The question is which of 12 crystals that contain tellurium has an effective hole mass of 0.315 mₑ, within 0.020 mₑ. The effective hole mass is calculated for one candidate at a time with r2SCAN in the unnamed code.

For each candidate, the table below gives the band gap obtained in previous calculations.

| candidate | band gap (eV) |
|---|---|
| BeSn2Pb3Te6 (C2/m) | 0.3 |
| Ba3SrTe4 (Pm-3m) | 2.0 |
| Mg2Cd2HgTe5 (C2) | 1.5 |
| Zn6TeSe5 (P3m1) | 1.0 |
| Mg3Te2Se (P3m1) | 2.5 |
| La4TeSO4 (Cmmm) | 2.8 |
| Mg2Hg2TeSe2S (Pm) | 0.4 |
| Li3VTe4 (P-43m) | 1.1 |
| Sn2Te5 (C2/m) | 0.5 |
| MgZn2Te3 (P6_3mc) | 1.9 |
| MgCd4Te4S (Cm) | 1.4 |
| ZnAg2GeTe2Se2 (P1) | 0.5 |

The selection relies on a trend found earlier for crystals that contain tellurium: a larger band gap mostly accompanies a larger effective hole mass.

The search begins with Mg2Hg2TeSe2S. Its effective hole mass is 0.195 mₑ. The value lies below the target. Choosing a larger band gap, the next candidate is Zn6TeSe5 at 1.0 eV, giving 0.332 mₑ. This crystal is therefore the one sought, and the search ends.